## Search over biaxial strain in the (001) plane for a target volume per atom of Ba2TaRuO6 (P4/mmm)

Calculations with SevenNet-0 in SevenNet are used to find the biaxial strain in the (001) plane at which the volume per atom of Ba2TaRuO6 (P4/mmm) comes to 14.53 Å³, within 0.03 Å³. The runs are limited to 0, +1.2, +2.4 and +3.6 %, and no other settings can be calculated.

A first run was made at 0 %, giving 13.89 Å³. With the value so far being too low, the search is moved towards +1.2 %, because stretching a crystal usually gives it more volume. This run gives 14.08 Å³.

The linear estimate based on the last two runs is about +4.0 %. Since +3.6 % is the nearest available setting, it was chosen, giving 14.52 Å³. This agrees with the target of 14.53 Å³ within the tolerance. The search is therefore completed, after three runs.